Calculations with PBEsol in GPAW locate the pressure at which the lattice parameter a of BaZrPb2Se7 (Imma) comes to 8.418 Å, accepting a deviation of 0.020 Å. We compute this quantity only at 0, 1.5, 3 and 4.5 GPa.

The first run, at 4.5 GPa, gives 8.290 Å. Because pressure usually shortens the lattice parameters and the present value is too low, we choose 1.5 GPa as the next setting. It gives 8.541 Å. A linear estimate from the last two runs puts the target near 3.0 GPa, so we run at 3 GPa, the closest available setting, and obtain 8.409 Å. The value at 3 GPa, 8.409 Å, satisfies the target, so we stop after three runs.